# Dependence of the in-plane stress of InPt3 (Cu3Au type) on biaxial strain in the (111) plane

This section determines, by PBE calculations in SIESTA, the biaxial strain in the (111) plane for which the in-plane stress of InPt3 (Cu3Au type) is -5.65 GPa, within 0.50 GPa. The admissible settings for a run are limited to -1.6, -0.8, +0.8 and +1.6 %.

A first calculation at +1.6 % gives a value of 4.60 GPa. At this stage the result was too high. It is known that more stretching needs more tensile stress. Accordingly, the search moved to -0.8 %, where the calculated value was -2.83 GPa.

The straight line through the two most recent points crosses the target at about -1.71 %. A run at -1.6 %, the nearest available setting, gives -5.82 GPa. This result lies within the tolerance, and the search ended.

The following table gives all runs in order of execution.

| strain (%) | in-plane stress (GPa) |
|---|---|
| 1.6 | 4.60 |
| -0.8 | -2.83 |
| -1.6 | -5.82 |